## Volume per atom across crystals that contain selenium: a targeted search

Target: a volume per atom of 25.4 Å³ ± 0.4 Å³. Candidates: 10 crystals that contain selenium. Method: PBE, GPAW 26.7.0, one candidate per run. For each candidate the mean atomic mass is known in advance. The table gives these values.

\begin{tabular}{lrr}
\hline
candidate & structure & mean atomic mass (u) \\
\hline
MgZnSe2 & R3m & 61.91 \\
PdSe2 & Pa-3 & 88.12 \\
SrMgTeSe & R3m & 79.62 \\
Hg4TeSe3 & P-43m & 145.86 \\
BaCu2Se2 & I4/mmm & 84.47 \\
Mn2BeSeS2 & P3m1 & 43.66 \\
Ni2Pd2Te2SeS & P3m1 & 87.06 \\
ZnSe & P6\_3mc & 72.18 \\
Li2Se & antifluorite & 30.95 \\
SnPb2Se3 & P-3m1 & 128.34 \\
\hline
\end{tabular}

Earlier results for crystals that contain selenium show that those with a higher mean atomic mass mostly have a larger volume per atom. This guides the choice of candidates.

1. First to be calculated is SrMgTeSe, with 28.8 Å³.
2. This is too high, so a crystal with a lower mean atomic mass is taken next: MgZnSe2, with 61.91 u. It gives 25.2 Å³.

This crystal is therefore the one sought, and no further candidates are examined.